# Search among crystals with the Heusler structure for a given maximum zone-centre phonon frequency without LO shift

Which of 17 crystals with the Heusler structure has a maximum zone-centre phonon frequency without LO shift of 241.4 cm⁻¹, within 9.0 cm⁻¹? The maximum zone-centre phonon frequency without LO shift is calculated with PBE in VASP, one candidate at a time. For each candidate, the mean atomic mass is already available:

```
candidate  mean atomic mass (u)
LiGa2Ni                      51
LiAg2Sn                      85
AlRu2Mo                      81
TiAl2Ag                      52
Ga2AuPd                     111
Ru2ReSi                     104
TiHgPt2                     160
V2RuRe                       97
InCdSn2                     116
Li2LaCd                      66
TiZn2Ni                      59
Al2CoRu                      53
TiAl2Co                      40
TiMn2Mo                      63
FeRu2Pb                     116
MnGaCo2                      61
TiGa2Ag                      74
```

For crystals with the Heusler structure, earlier results link a higher mean atomic mass to a lower maximum zone-centre phonon frequency without LO shift in most cases. The choice of the next candidate follows this trend. The first candidate is MnGaCo2, with a maximum zone-centre phonon frequency without LO shift of 257.0 cm⁻¹. The value is too high. With a higher mean atomic mass of 66 u, Li2LaCd is next and gives 279.4 cm⁻¹. The result for Li2LaCd moved away from the target, against the rule of thumb, so the mean atomic mass is not all that counts. To lower the result, a crystal with a higher mean atomic mass is taken: AlRu2Mo (81 u). Its result is 305.1 cm⁻¹. Against the rule of thumb, AlRu2Mo moved the result away from the target. The mean atomic mass alone does not decide the outcome. To lower the result, a crystal with a higher mean atomic mass is taken: Ru2ReSi (104 u). Its result is 215.8 cm⁻¹. Drawing a straight line through the last two results gives a mean atomic mass of about 97 u. V2RuRe, with 97 u, lies nearest and yields 239.8 cm⁻¹. The result lies within the tolerance, so this crystal is the one sought. The search took five runs.